At which biaxial strain in the (0001) plane does the Fermi velocity of ZnAl2 (P-3m1) reach 12.88 ×10⁵ m/s, within 0.02 ×10⁵ m/s? This is determined by calculations with r2SCAN in GPAW 26.7.0. No settings other than -3, -2, -1 and 0 % were considered in the calculations.

First, a run at 0 % is performed, giving 13.35 ×10⁵ m/s. A value that was too high was obtained in the first run, which used one of the two extreme settings. The remaining candidates all lay on one side, and -2 % was taken next. The result was 13.09 ×10⁵ m/s.

A linear estimate through the last two results gives about -3.6 %. The closest available setting, -3 %, is used next and yields 12.89 ×10⁵ m/s. This value lies within the tolerance, so the search was concluded after three runs.